The aim is to find the pressure at which the mean nearest-neighbour distance of GaP (zinc blende) reaches 2.345 Å, within 0.001 Å. Calculations with PBEsol in VASP answer this. Only the settings 0, 0.5, 1 and 2 GPa are accessible in the calculations.

Starting at 0.5 GPa, the calculation returns 2.349 Å. The last result was too high. The correction follows from the fact that pressure usually brings the atoms closer together. The next run was made at 1 GPa. This gave 2.345 Å. This value is within the tolerance. The search ends after two runs.